This search asks at which share of Zn replaced by Mg ZnTe (zinc blende) reaches a density of 4.174 g/cm³, within 0.100 g/cm³. VASP with PBEsol supplies the values. The available runs use 0, 25, 50, 75 and 100 %, and nothing lies in between.

The first run, at 25 %, gives 5.184 g/cm³.
This is too high, and a single run does not show which way to go. A second run at 75 % gives 4.208 g/cm³.
The result falls within the tolerance, which completes the search.